This search looks for the biaxial strain in the (110) plane that gives Ce2SiSnO8 (I-4m2) a volume per atom of 14.389 Å³, within 0.020 Å³. Each run is a calculation with PBE in VASP 6.6.1. The calculations could be run only at -2, -1, 0, +1 and +2 %.

We start at 0 %. The result is 14.290 Å³.
The result is too low. Basic physics says that stretching a crystal usually gives it more volume. This makes +2 % the sensible next setting. It returns 14.462 Å³.
The last two runs define a straight line. It hits the target at roughly +1.2 %. At +1 %, the nearest setting, the value is 14.377 Å³.
This meets the target closely enough, and the search ends.